# Searching among crystals that contain phosphorus for a target volume per atom

This section seeks, among 11 crystals that contain phosphorus, one whose volume per atom is 13.1 Å³ within 0.7 Å³. Each candidate is calculated in turn with PBE in VASP 6.6.1.

The following table gives the known mean atomic mass of every candidate.

```
candidate,structure,mean atomic mass (u)
CrFeNi2P2,P-62m,47.9
AlGaIn2P4,P3m1,56.3
La6Fe6As12P5,Fmm2,76.6
YAl3PN3,Cm,30.4
CeRuPO,P4/nmm,72.0
In3Sb3As2P4,Cm,82.0
AlIn2As2P,I-4m2,72.9
Li3PTe4,I-42m,70.3
NbNiP,Pnma,60.9
LiPO2,R-3m,17.5
SrIn2SbP,P6_3mc,94.0
```

As earlier results for crystals that contain phosphorus show, those with a higher mean atomic mass tend to have a larger volume per atom, which serves as a guide in choosing candidates.

Starting with CeRuPO, the calculation gives 16.2 Å³. With the value too high, NbNiP follows, having a lower mean atomic mass of 60.9 u. It gives 13.1 Å³. This crystal is therefore the one that was sought.